# Finding a target effective electron mass among crystals that contain cadmium

The task is to find which of 9 crystals that contain cadmium has an effective electron mass of 0.26 mₑ, within 0.01 mₑ. We calculate the effective electron mass one candidate at a time with PBE in FLEUR MaX-R8.1. A prior PBEsol relaxation fixes the structures used here. The following table gives the band gap of the candidates, taken from earlier calculations.

| candidate | structure | band gap (eV) |
|---|---|---|
| Cd4SeS3 | P-43m | 0.974 |
| ZrCdAu6Se6 | R3 | 0.476 |
| Mg2ZnCdS4 | R-3m | 1.339 |
| Mg3Cd2O5 | Immm | 1.466 |
| Mg3Cd2O5 | I4/mmm | 0.926 |
| In2CdTe4 | I-4 | 0.895 |
| Cs2CdPbF6 | Fm-3m | 3.700 |
| CaCdO2 | P-4m2 | 1.428 |
| ZnCdSe2 | P-4m2 | 0.861 |

Within crystals that contain cadmium, a larger band gap mostly means a larger effective electron mass, as earlier results show. This trend steers the selection.

1. The search begins with Mg3Cd2O5 (I4/mmm). Its effective electron mass comes out at 0.23 mₑ.
2. The result falls short of the target. We move to a larger band gap and take Cd4SeS3 (0.974 eV), which yields 0.11 mₑ.
3. The result for Cd4SeS3 moves away from the target, against the rule of thumb, so band gap is not the only factor. The search continues. To raise the value, we pick a crystal with a larger band gap, Mg3Cd2O5 (Immm) at 1.466 eV. It gives 0.26 mₑ.

This crystal satisfies the target of 0.26 mₑ within the tolerance, and the search closes after three runs.